# Crystals that contain zinc: selection by minimum direct gap

The aim was to find which of 10 crystals that contain zinc had a minimum direct gap of 3.061 eV, within 0.100 eV. The minimum direct gap was calculated with PBEsol in VASP 6.6.1 for one candidate at a time.

Values of the mean atomic mass, already known for every candidate, are given in the table below.

| candidate | mean atomic mass (u) |
|---|---|
| Zn2HgSe3 (Imm2) | 94.71 |
| ZrZn2GeO6 (R3) | 39.06 |
| Ba2ZnWO6 (Fm-3m) | 61.99 |
| ZnAl2GeO6 (I4/m) | 28.80 |
| Zn2CdTe2Se (Cm) | 96.22 |
| ZnPb4Se5 (I4/mmm) | 128.90 |
| ZnSnN2 (Pna2_1) | 53.03 |
| MgZnGa2In2O8 (Pm) | 41.91 |
| Zn5Te4Se (I-4m2) | 91.63 |
| KZnP (P-6m2) | 45.15 |

The choice of candidates was guided by earlier results for crystals that contain zinc, in which the minimum direct gap was mostly smaller where the mean atomic mass was higher. ZnPb4Se5 was calculated first, and its minimum direct gap was found to be 0.685 eV. Being too low, the result led to the choice of Ba2ZnWO6, a crystal with a lower mean atomic mass of 61.99 u, which yielded 3.109 eV. This crystal matched the target of 3.061 eV, and the search ended after two runs.